Searching crystals of space group Cmc2_1 for a target minimum direct gap

Among 11 crystals of space group Cmc2_1, we want one whose minimum direct gap is 6.580 eV, within 0.200 eV. The minimum direct gap is calculated for each candidate in turn, with r2SCAN+D3(BJ) in VASP 6.6.1. For each candidate, the mean nearest-neighbour distance from earlier calculations is listed below.

```
candidate  mean nearest-neighbour distance (Å)
In2Te3                                    2.81
GaInSeS2                                  2.35
GaInO3                                    1.92
HCl                                       1.30
HBr                                       1.45
ScHO2                                     1.54
GaInS3                                    2.33
ZrGeTe4                                   2.73
In2S3                                     2.48
SiP                                       2.26
In2Te5                                    2.81
```

Within crystals of space group Cmc2_1, the minimum direct gap is mostly smaller when the mean nearest-neighbour distance is larger, based on earlier results. We lean on that here. Our first run is on ZrGeTe4, which gives 0.557 eV. Since the value is too low, we try HCl, which has a smaller mean nearest-neighbour distance of 1.30 Å. Result: 6.484 eV. This crystal fits the requirement, which wraps up the search after two runs.